Search over biaxial strain in the (001) plane for a target density in ZrHfSi2O8 (I-4m2)

Calculations with PBEsol in GPAW were run to find the biaxial strain in the (001) plane that brings the density of ZrHfSi2O8 (I-4m2) to 5.524 g/cm³, within 0.020 g/cm³. Runs are restricted to 0, +1.5, +3 and +4.5 %, and no intermediate settings can be computed.

Starting at 0 %, the calculation yields 5.767 g/cm³.
It is known that stretching a crystal usually lowers its density. As the current value is too high, the next setting is +3 %, and it gives 5.529 g/cm³.
Since the result falls within the tolerance of the target, the search ends.